To find the strain along [001] under uniaxial stress at which AlIn2N3 (I-4m2) has a lattice thermal conductivity at 300 K of 63.43 W/(m K) (within 0.20 W/(m K)), calculations were run with PET-OMat-S using UPET. Calculations exist at 0, +1.2, +2.4 and +3.6 %. Settings in between were not run.

The first setting tried is +1.2 %, and the result is 64.82 W/(m K). The result lies above the target. To learn which way to go, a second run is made at +2.4 %, giving 63.37 W/(m K). That lies close enough to the target of 63.43 W/(m K), so no further runs are needed. An interpolation between the runs puts the setting for exactly 63.43 W/(m K) at about +2.35 %.